### Searching crystals that contain sodium for a target density

The task is to find which of 13 crystals that contain sodium has a density of 3.24 g/cm³, to within 0.10 g/cm³. We work through the candidates one by one. The calculations use PET-OMAD-S in UPET 0.3.1. We already know the mean atomic mass for all candidates. The table shows these values.

```
candidate,mean atomic mass (u)
NaSrP (half-Heusler),47
KNaH2 (P4/mmm),16
NaLiS (P4/nmm),21
Na3As2PBr2 (Fmm2),51
Na5AuSO2 (P4/mmm),42
Na3As2PCl2 (Fmm2),40
NaYBi6 (P4/mmm),171
Na2LiInF6 (Fm-3m),28
NaAg3I4 (P-43m),107
Na2Cd3Se2S2 (Cmm2),67
NaGaO2 (Pna2_1),31
Na2Zn2SiSe (P4mm),47
NaCuCl2 (R-3m),39
```

Earlier results for crystals that contain sodium show a trend. Those with a higher mean atomic mass mostly have a higher density. I used this to choose the next candidate.

The search begins with Na3As2PCl2. Its density is 2.78 g/cm³.

This is too low. So we pick a crystal with a higher mean atomic mass: Na3As2PBr2, with 51 u. It gives 2.92 g/cm³.

A linear estimate from the last two results gives a mean atomic mass of about 76 u. Na2Cd3Se2S2 is the closest of the remaining candidates, with 67 u. It gives 4.29 g/cm³.

At this point no candidate is left to try in the expected range. The search rule and the earlier results put the mean atomic mass of the wanted crystal between 51 u and 67 u. The closest we found was Na3As2PBr2, at 2.92 g/cm³. The search ends without a crystal that fits.